We look for the thickness of a film with (110) faces that brings the mean nearest-neighbour distance of Mg2C (antifluorite) to 2.307 Å, allowing a tolerance of 0.004 Å. The calculations use PBEsol in the unnamed plane-wave code. Calculations are available only at 3.8, 7.7, 11.5 and 15.3 Å, so the answer has to be one of these settings.

We begin at 11.5 Å and obtain 2.292 Å. The value is below the target. With only one point we cannot tell the direction, so we try 7.7 Å as well, which gives 2.273 Å. The last step went the wrong way, so the next run is at 15.3 Å, on the other side. It gives 2.305 Å. This lies within the tolerance, so 2.307 Å counts as reached after three runs in total.

The runs described above are listed below in the order in which they were carried out.

```
thickness (Å)  mean nearest-neighbour distance (Å)
11.5                                         2.292
7.7                                          2.273
15.3                                         2.305
```